Calculations with PBEsol in VASP serve to find the strain along [0001] under uniaxial stress that brings the volume per atom of GaN (wurtzite) to 11.433 Å³, to within 0.010 Å³. Calculations are available only at -2, -1, 0, +1 and +2 %, so the answer must be chosen from these settings.

The search begins at 0 % with a value of 11.360 Å³. It is known that stretching a crystal usually gives it more volume. The present value is too low, so the search moves to +2 % and obtains 11.504 Å³. The last two points, joined by a straight line, meet the target at roughly +1.0 %. The closest available setting is +1 %, with a result of 11.430 Å³. This meets the target of 11.433 Å³ within the tolerance, and no further runs are needed.

The table below lists all runs described above, in the order in which they were performed.

```
strain (%),volume per atom (Å³)
0,11.360
2,11.504
1,11.430
```